The search concerns GaNi2Ru (Heusler) and asks which pressure brings its density to 9.706 g/cm³, within 0.030 g/cm³. The answer is obtained from PBE calculations in Quantum ESPRESSO. Calculations are available only at 0, 4, 8 and 12 GPa.

A first calculation at 0 GPa yields 9.519 g/cm³. So far the result is too low. It is known that pressure raises the density. The search therefore moves to 4 GPa, and the result there is 9.723 g/cm³. The value is thus close enough to the target of 9.706 g/cm³, and the search concludes. If interpolated between the runs, a value of exactly 9.706 g/cm³ is obtained at approximately 3.67 GPa.